This search looks for the pressure that gives Lu2Si2O7 (C2/m) a volume per atom of 11.541 Å³, to within 0.060 Å³. Each run is a PBEsol calculation in SIESTA. The possible settings are 0, 4, 8, 12 and 16 GPa. Values between them were not calculated.

The first run, at 0 GPa, gives 12.509 Å³.

The result so far was too high. Since pressure lowers the volume per atom, the next run used 8 GPa. It gave 11.878 Å³.

A straight line through the last two runs reaches the target at about 12.3 GPa. The nearest available setting is 12 GPa. It gives 11.556 Å³.

The result lies within the tolerance. No further runs were needed.

All runs are given in the following table. They appear in the order in which they were made.

| pressure (GPa) | volume per atom (Å³) |
|---|---|
| 0 | 12.509 |
| 8 | 11.878 |
| 12 | 11.556 |